At which share of Ga replaced by In does the transverse speed of sound of Ga6Sb5As (Cm) come to 2.057 km/s, within 0.020 km/s? Calculations with PET-OMat-S, performed in UPET, are used to answer this. Only the following settings can be evaluated: 16.7, 50, 83.3 and 100 %.

The first run, at 100 %, gives 1.843 km/s. The first run used the setting at one end of the available range, and its result was too low. Only settings on one side therefore remain, and the next run uses 83.3 %. It gives 1.905 km/s. Drawing a straight line through the two most recent results gives an estimate of about 42 %. At 50 %, the nearest setting available, the value is 2.054 km/s. This meets the tolerance, and the search is complete after three runs.